Tuning the lattice parameter c of TiSi2 (Fddd) by pressure

Calculations with PBE in SIESTA are used to find a suitable pressure for TiSi2 (Fddd). The target is a lattice parameter c of 8.4046 Å. The tolerance is 0.0090 Å. Only the settings 0, 4, 8, 12 and 16 GPa are available for runs.

Run one uses 0 GPa. It yields 8.5990 Å. The current value is too high. It is known that pressure usually shortens the lattice parameters. The search therefore moves to 8 GPa, which gives 8.4812 Å. A linear estimate from the last two runs puts the target near 13.2 GPa. The closest setting that can be used is 12 GPa. It gives 8.4322 Å. A straight line through the last two runs reaches the target at about 14.3 GPa. The nearest available setting is 16 GPa. The run at 16 GPa gives 8.3857 Å. The search ends without a match. The settings 12 GPa and 16 GPa are adjacent, and their results bracket the target of 8.4046 Å. Neither is close enough. The nearest result is 8.3857 Å, from 16 GPa. Interpolating linearly between them gives about 14.4 GPa.